Which share of Pd replaced by Pt gives Pd2TeSeS2 (P2_1) a lattice parameter a of 5.6193 Å, within 0.0004 Å? We address this with PBEsol calculations in the unnamed plane-wave code. Calculations are available only at 0, 25, 50, 75 and 100 %.

We start at 25 %. This gives 5.6243 Å.

The result lies above the target. A second run at 75 % is needed to find the direction. It yields 5.6184 Å.

The target lies between the results at 25 % and 75 %, so the next run is at 50 %, between the two. It gives 5.6193 Å.

This is within the tolerance, so no further run is needed.